### CrMoCN (P-6m2): the pressure required for a given lattice parameter a

It was to be found at which pressure the lattice parameter a of CrMoCN (P-6m2) comes to 2.7570 Å, within 0.0010 Å. For this, calculations were run with PBEsol in VASP 6.6.1. The answer has to be looked for among 0, 2, 4 and 8 GPa, since runs are possible at these settings only.

A first run was made at 0 GPa and gave 2.7688 Å. The run so far gave a value that is too high, and pressure usually shortens the lattice parameters. This points towards 2 GPa, which was run next and gave 2.7631 Å.

A straight line through the last two results gives about 4.1 GPa for the target. The nearest available setting is 4 GPa, which gave 2.7576 Å. The search was finished after three runs: at 4 GPa, 2.7576 Å was obtained, which meets the target of 2.7570 Å.